**Mean nearest-neighbour distance of Sn6O (P-31m) as a function of pressure: locating a target value**

This section determines, by PBEsol calculations in SIESTA, the pressure that brings the mean nearest-neighbour distance of Sn6O (P-31m) to 2.452 Å with a tolerance of 0.003 Å. Runs may be carried out at 0, 2, 4 and 8 GPa, and at no other settings.

A first calculation at 8 GPa returns 2.417 Å. It is known that pressure usually brings the atoms closer together. With the present value too low, the search therefore moves to 2 GPa, which returns 2.458 Å. The runs at 2 GPa and 8 GPa now bracket the target. A run at the intermediate setting 4 GPa gives 2.444 Å. Linear interpolation between the results for 2 GPa and 4 GPa reaches the target of 2.452 Å at about 2.9 GPa, which is not an available setting. Neither neighbour lies within tolerance, and the nearer result is that of 2 GPa, at 2.458 Å.